Searching among crystals that contain lead for a target minimum direct gap

To find the crystal among 12 crystals that contain lead whose minimum direct gap is 0.6 eV, within 0.1 eV, the candidates were calculated one by one with VASP at the LAK level. All calculations were done on structures that had previously been relaxed with PBEsol. The mean atomic mass of every candidate is already known and is listed in the table below.

| candidate | structure | mean atomic mass (u) |
|---|---|---|
| BaZr2PbO6 | P4/mmm | 62 |
| CaPb3Se2S2 | P4/mmm | 110 |
| SnPb4Se5 | R-3m | 134 |
| Sn2Pb4Te3Se3 | Cm | 140 |
| ScTaPb2O6 | P4/mmm | 74 |
| Sc2ZrPbO6 | R32 | 48 |
| SrHfTiPbO6 | F-43m | 62 |
| SrGe2PbO6 | P4/mmm | 54 |
| CsPbCl3 | cubic perovskite | 89 |
| Ti2SnPb3O9 | P4mm | 65 |
| CdPbSe2 | P-4m2 | 119 |
| LaTaPb2O6 | Pmm2 | 83 |

Since earlier results for crystals that contain lead show that a higher mean atomic mass generally comes with a smaller minimum direct gap, this was used as a guide in the search.

The first candidate is SrHfTiPbO6, whose minimum direct gap comes out as 3.3 eV.

As this is too high, a crystal with a higher mean atomic mass was needed, so Sn2Pb4Te3Se3 (mean atomic mass of 140 u) came next and gave 0.6 eV.

As this falls within the allowed deviation from 0.6 eV, this crystal is the one that was sought, and the search stopped here.